To find which of 11 crystals that contain iodine reaches a density of states near the Fermi level of 0.238 states/eV per atom within 0.030 states/eV per atom, candidates are calculated in turn with PBEsol in GPAW. Before these calculations, all structures were relaxed with PBE.

The following table lists the candidates together with their known mean atomic mass.

\begin{tabular}{lrr}
\hline
candidate & structure & mean atomic mass (u) \\
\hline
Cd2AsI & R-3m & 106.7 \\
K2HgSnI6 & P4/mmm & 115.9 \\
Ni2PI & Cm & 68.8 \\
RbSe4I & F-43m & 88.0 \\
Co2PI & P-6m2 & 68.9 \\
MgCuPI & Pmm2 & 61.4 \\
NiHI & P6\_3/mmc & 62.2 \\
Cs2AlAuI6 & P4/mmm & 125.1 \\
MnZnPI & P3m1 & 69.5 \\
MnNiPI & P3m1 & 67.9 \\
CaBiI & Fmmm & 125.3 \\
\hline
\end{tabular}

Previous work on crystals that contain iodine indicates that a higher mean atomic mass usually accompanies a lower density of states near the Fermi level. This relation helps decide which candidate to try next.

1. The first calculation, for NiHI, yields a density of states near the Fermi level of 0.482 states/eV per atom.
2. The result lies above the target, so the next choice is MnZnPI, with a higher mean atomic mass of 69.5 u. This gives 0.260 states/eV per atom.

That value is close enough to the target of 0.238 states/eV per atom, so this crystal is the one sought.